# On the thickness of a film with (11-20) faces needed for a given density of states near the Fermi level in IrMo (WC type)

At which thickness of a film with (11-20) faces does the density of states near the Fermi level of IrMo (WC type) reach 1.102 states/eV per atom, within 0.008 states/eV per atom? Calculations with PBEsol in GPAW 26.7.0 answer this. Runs could be performed at 5.5, 6.9, 8.3 and 9.6 Å and at no other settings.

The search begins at 6.9 Å, which gives 1.128 states/eV per atom. With the result too high and no direction yet known, a second run is made at 8.3 Å, giving 1.100 states/eV per atom. That result is within the tolerance, and no further runs were needed.